## Searching among point defects in crystals that contain platinum for a chosen change in volume per atom

Among 14 point defects in crystals that contain platinum, the aim is one with a change in volume per atom of 1.074 %, give or take 0.100 %. The change in volume per atom is calculated with PBE+D3(BJ) in the unnamed code for one candidate after another. For every candidate, the distance to the site's neighbours is known from previous calculations:

```
candidate   crystal structure                                                                defect  mean distance to neighbours (Å)
VPtTe2Se2                  Pm                                             P-doped, cell of 24 atoms                            2.440
PtSnSeS3                 P3m1  Bi-doped, −0.8% biaxial strain in the (0001) plane, cell of 24 atoms                            3.063
Pt3SnSe6S2               P3m1                                                              16.7% Cl                            2.591
PtTe2               CdI2 type                                            As-doped, cell of 27 atoms                            2.591
PtTeSe                   P3m1                                                               16.7% P                            2.452
PtSnTe4                  P2/m                                            Sb-doped, cell of 24 atoms                            3.003
ZrPtSe2S2               P-3m1                                             P-doped, cell of 48 atoms                            2.555
Pt3Se4S2                 P3m1                                            Br-doped, cell of 36 atoms                            2.641
Pt4TeSe6S                P3m1                                            Bi-doped, cell of 48 atoms                            2.733
Pt2Se3S                  P3m1                                                              8.33% Sb                            2.638
PtSnSe3S                 P3m1                                             P-doped, cell of 24 atoms                            2.388
TaPt3Se6S2                 Pm                                             N-doped, cell of 36 atoms                            2.080
PtSnS4                  P-3m1                      11.1% In, +2% biaxial strain in the (0001) plane                            2.619
Pt2TeSeS2                  Pm                                                                25% As                            2.511
```

Previous results offer a hint for point defects in crystals that contain platinum: where the distance to the site's neighbours is larger, the change in volume per atom is mostly larger too. To begin, P-doped VPtTe2Se2 is calculated. Its change in volume per atom is -0.517 %. To bring the value up, a crystal with a larger distance to the site's neighbours is chosen: Bi-doped Pt4TeSe6S, at 2.733 Å. It gives 1.327 %. Joining the last two results with a straight line points to a distance to the site's neighbours of roughly 2.693 Å. That makes Br-doped Pt3Se4S2, with 2.641 Å, the next choice. It returns 2.072 %. The result for Br-doped Pt3Se4S2 moved away from the target, against the rule of thumb, so distance to the site's neighbours is not all that counts. The search goes on. Since the value is above the target, PtTeSe with 16.7% P follows, its distance to the site's neighbours of 2.452 Å being smaller. It returns -1.671 %. Since the value is below the target, PtSnS4 with 11.1% In follows, its distance to the site's neighbours of 2.619 Å being larger. It returns -0.191 %. Below the target, then. Next in line is Pt2Se3S with 8.33% Sb, chosen for its larger distance to the site's neighbours of 2.638 Å, and it gives 1.072 %. That matches the target of 1.074 %, so this crystal is the one sought.